The goal is an electron affinity of 3.57 eV, to within 0.05 eV, among 12 films that contain tellurium. Candidates are calculated one after another with PBE in Quantum ESPRESSO 7.5.

Table: band gap of each candidate, from earlier calculations.

```json
[
  {"candidate": "TeO2(010)", "crystal structure": "P2_12_12_1", "film": "7.7 Å", "band gap (eV)": 3.015},
  {"candidate": "AlAgTeSe(010)", "crystal structure": "Cc", "film": "4.4 Å", "band gap (eV)": 2.638},
  {"candidate": "Zn4CdTe5(100)", "crystal structure": "I-4m2", "film": "6.6 Å", "band gap (eV)": 1.580},
  {"candidate": "InTe(100)", "crystal structure": "I4/mcm", "film": "12.9 Å", "band gap (eV)": 0.372},
  {"candidate": "TeO3(100)", "crystal structure": "Pnma", "film": "10.6 Å", "band gap (eV)": 0.496},
  {"candidate": "Te5Se(100)", "crystal structure": "P2", "film": "17.4 Å", "band gap (eV)": 0.398},
  {"candidate": "ZnCd3Te2Se2(010)", "crystal structure": "Cm", "film": "8.9 Å", "band gap (eV)": 1.407},
  {"candidate": "Mg3Cd3Te2SeS3(10-10)", "crystal structure": "P31m", "film": "19.5 Å", "band gap (eV)": 1.491},
  {"candidate": "BiSb3Te4Se2(010)", "crystal structure": "Cm", "film": "4.2 Å", "band gap (eV)": 1.471},
  {"candidate": "Ge2PbTe3(11-20)", "crystal structure": "–", "film": "13 Å, Pb at the surface", "band gap (eV)": 0.504},
  {"candidate": "MgTe(110)", "crystal structure": "zinc blende", "film": "16.1 Å", "band gap (eV)": 2.440},
  {"candidate": "CdTe(110)", "crystal structure": "zinc blende", "film": "4.7 Å", "band gap (eV)": 1.917}
]
```

Among films that contain tellurium, a larger band gap has mostly gone with a smaller electron affinity in earlier results, and the search uses this.

MgTe(110) comes first and gives 3.35 eV. Too low, so next comes a crystal with a smaller band gap: CdTe(110), at 1.917 eV. It gives 3.49 eV. The linear estimate is a band gap of about 1.618 eV. Of the remaining candidates, Zn4CdTe5(100) comes closest with 1.580 eV, and it gives 3.60 eV. The crystal fits the target 3.57 eV. The search is finished.